## Determination of the strain along [001] under uniaxial stress that gives AgNbO3 (Cmcm) a prescribed volume per atom

The volume per atom of AgNbO3 (Cmcm) depends on the strain along [001] under uniaxial stress. The setting at which it reaches 11.824 Å³, within 0.006 Å³, is located here by calculations with PBEsol in VASP 6.6.1. It should be understood that results can be obtained solely at -1, -0.5, 0, +0.5 and +1 %.

A first calculation at 0 % yields 11.879 Å³. The next run uses -0.5 % and gives 11.850 Å³. This setting was chosen because the value so far was too high, and stretching a crystal usually gives it more volume. A linear estimate from the last two results places the target near -0.95 %. The run is therefore made at -1 %, the closest setting available, and yields 11.820 Å³. This result agrees with the target of 11.824 Å³ within the tolerance, and the search ends after three runs.